The minimum direct gap of GaAlAs2 (R3m) as a function of pressure

This section determines the pressure at which GaAlAs2 (R3m) attains a minimum direct gap of 1.388 eV, within 0.008 eV, using r2SCAN calculations carried out in GPAW. Calculations are available at 0, 0.5, 1, 1.5 and 2 GPa and at no other settings.

The first run, at 1 GPa, gives 1.427 eV. Because one result cannot indicate the direction, and this one lies above the target, a second point at 0 GPa is calculated. It comes out at 1.346 eV.

A straight line through the last two runs reaches the target at about 0.52 GPa. The nearest available setting is 0.5 GPa, which gives 1.387 eV. This lies within the tolerance of the target, and the search ends after three runs.